Among 12 crystals that contain indium, one with an estimated Vickers hardness of 2.8 GPa, within 0.3 GPa, is sought. Calculations with PET-OMat-S+D3(BJ) in UPET are run one candidate at a time.

The volume per atom of every candidate is known from earlier calculations. We list them below.

| candidate | structure | volume per atom (Å³) |
|---|---|---|
| Ga2In3Sb2As3 | R3m | 28.727 |
| In4SbAsP2 | Pm | 28.598 |
| GaInN2 | P3m1 | 13.607 |
| Ga4InAs4P | I-4 | 23.343 |
| In4BSb3As2 | Cm | 28.403 |
| AlGaIn4As3P3 | Cm | 25.083 |
| GaIn5As5P | P3m1 | 27.149 |
| Al2Ga9InN12 | P31m | 11.625 |
| AlGa2In2P5 | R3m | 22.266 |
| In2SbAs | P3m1 | 31.786 |
| Al3In2AsP4 | R3m | 22.749 |
| InAs | zinc blende | 28.603 |

For crystals that contain indium, earlier results link the volume per atom and the estimated Vickers hardness. A larger volume per atom mostly means a lower estimated Vickers hardness. The choice of candidates follows this rule.

For Ga2In3Sb2As3, the first candidate, the calculated estimated Vickers hardness is 3.6 GPa. Too high. A crystal with a larger volume per atom is next. In2SbAs has 31.786 Å³ and gives 2.7 GPa. The target of 2.8 GPa is met by In2SbAs, with 2.7 GPa, after two runs.